## Minimum direct gap across crystals of four elements and the search for a target value

The task is to pick out, from 11 crystals of four elements, a crystal whose minimum direct gap is 1.77 eV within 0.06 eV. Each candidate is calculated in turn with PBEsol, using VASP 6.6.1. For reference, these are the formation energies of the candidates, known from earlier calculations:

| candidate | formation energy (eV/atom) |
|---|---|
| LiLa2TaO6 (P2_1/c) | -3.229 |
| K2SI3Br3 (R3m) | -0.856 |
| Al2GaInN4 (P-42m) | -0.862 |
| K2AgSbCl6 (Fm-3m) | -1.250 |
| Ge2SnTe2Se (P1) | -0.188 |
| HfTiSn2O6 (Pmm2) | -2.489 |
| NaYSO (Pmm2) | -2.085 |
| Mg2HgSe2S (I-4m2) | -0.922 |
| YZnAgP2 (P3m1) | -0.715 |
| YBi2IO4 (P4/mmm) | -2.060 |
| Mg4TeSeS2 (P-4m2) | -1.185 |

Among crystals of four elements, a higher formation energy has mostly gone with a smaller minimum direct gap in earlier results. That helped decide which candidate to try.

1. The first calculation, for LiLa2TaO6, gave 3.96 eV.
2. The value is too high, so the next choice was Mg4TeSeS2, whose formation energy is higher at -1.185 eV/atom. It came out at 1.73 eV.

Since that is close enough to 1.77 eV, this crystal is the one the search was meant to find, and the search ends after two runs.